Finding the pressure at which Na2NbNO6 (R32) reaches a target lattice parameter c

This search varies the pressure for Na2NbNO6 (R32) until its lattice parameter c comes within 0.09 Å of 14.57 Å. Each run uses PBEsol in VASP. Runs are possible only at 0, 2.5, 5, 7.5 and 10 GPa.

The first run, at 0 GPa, gives 16.00 Å.
The current result is too high. It is known that pressure usually shortens the lattice parameters. This points to 5 GPa, which gives 14.87 Å.
The linear estimate from the last two runs is about 6.3 GPa. We run at 7.5 GPa, the closest available setting, and get 14.54 Å.
This lies within the tolerance, so the search ends after three runs.